Goal: among 9 crystals of space group I-42m, a crystal with a minimum direct gap of 2.126 eV (within 0.090 eV). Each candidate was run singly with PBE0 in VASP 6.6.1. Structures used here came from an earlier relaxation with r2SCAN.

Candidates, with their mean atomic mass already known:

```
candidate   mean atomic mass (u)
Al4AsP3                    34.47
Cu2HgGeS4                  66.07
CdCu2GeSe4                 78.50
Al2SnPbO6                  47.59
GaInAu2S4                  88.34
GaInCu2S4                  54.98
ZrAl2PbO6                  44.84
CdCu2SnSe4                 84.26
CdCu2SiSe4                 72.93
```

The next candidate was chosen using earlier results for crystals of space group I-42m, in which a higher mean atomic mass mostly came with a smaller minimum direct gap.

First candidate: Al2SnPbO6. Its minimum direct gap came out as 3.385 eV. The last result was above the target. Next was Cu2HgGeS4, chosen for its higher mean atomic mass of 66.07 u, and it gave 1.766 eV. To bring the value up toward the target, a lower mean atomic mass was tried: GaInCu2S4, at 54.98 u, which gave 2.112 eV. That matched the target of 2.126 eV within the tolerance, and the search among crystals stopped here.